Finding the strain along [001] under uniaxial stress that gives TiTa3NbC5 (Imm2) a prescribed volume per atom

For TiTa3NbC5 (Imm2), the volume per atom depends on the strain along [001] under uniaxial stress. The aim is to find the setting that gives 10.76 Å³ within a tolerance of 0.01 Å³, and PET-OMAD-S calculations in UPET are used for this. Only a limited set of settings is available for the calculations, namely -0.75, 0, +0.75 and +1.5 %.

A starting value of 10.79 Å³ is obtained at +0.75 %. It is known that stretching a crystal usually gives it more volume. With the current value too high, the setting is therefore moved to -0.75 %, and 10.72 Å³ is obtained. A straight-line estimate from the last two runs gives approximately +0.11 %. The nearest possible setting, 0 %, is taken, and a value of 10.76 Å³ results. This is within the tolerance, and the search is ended.

In the table that follows, the runs are reproduced in the sequence in which they were carried out.

```
strain (%)  volume per atom (Å³)
0.75                       10.79
-0.75                      10.72
0                          10.76
```